At which biaxial strain in the (001) plane does the Fermi velocity of VRh2Sn (I4/mmm) reach 3.154 ×10⁵ m/s, within 0.003 ×10⁵ m/s? Calculations with SCAN in VASP are used to find out. Runs can be done only at -0.5, 0, +0.5 and +1 %, and at no other settings.

Run one is at 0 % and comes out at 3.108 ×10⁵ m/s. This is too low, and the right direction is not yet known. At -0.5 %, the second run gives 3.053 ×10⁵ m/s. The last two runs, joined by a straight line, suggest about +0.42 %. At +0.5 %, the nearest setting on offer, the result is 3.148 ×10⁵ m/s. That moved in the right direction, though not far enough. Going on to +1 % gives 3.165 ×10⁵ m/s. The search ends without a match. The target of 3.154 ×10⁵ m/s falls between the results for the neighbouring settings +0.5 % and +1 %, and both miss the tolerance. +0.5 % comes closest with 3.148 ×10⁵ m/s. Interpolating linearly puts the target at roughly +0.68 %.

The table below lists every run described above, in the order in which it was made.

```
strain (%)  mean Fermi velocity (×10⁵ m/s)
0                                    3.108
-0.5                                 3.053
0.5                                  3.148
1                                    3.165
```